**Target minimum optical phonon frequency: a search among crystals with the Heusler structure that contain tin**

Target: a minimum optical phonon frequency of 73.5 cm⁻¹, within 2.0 cm⁻¹, among 10 crystals with the Heusler structure that contain tin. Candidates are calculated sequentially with MACE-MPA-0 in MACE.

Below, the candidates are listed together with their mean atomic mass, which is known beforehand.

| candidate | mean atomic mass (u) |
|---|---|
| AgPd2Sn | 110 |
| CuAg2Sn | 99 |
| TaCo2Sn | 104 |
| Ni2AgSn | 86 |
| NiAu2Sn | 143 |
| Ni2PdSn | 86 |
| Co2NiSn | 74 |
| LiCo2Sn | 61 |
| CuRu2Sn | 96 |
| CoRu2Sn | 95 |

Earlier results for crystals with the Heusler structure that contain tin show that those with a higher mean atomic mass mostly have a lower minimum optical phonon frequency, and this guides the choice of the next candidate.

The calculation for TaCo2Sn, the first candidate, yields a minimum optical phonon frequency of 117.5 cm⁻¹. Too high. The next choice is NiAu2Sn, whose mean atomic mass of 143 u is higher, and it yields 73.4 cm⁻¹. As this falls within the tolerance, the search ends with this crystal after two runs.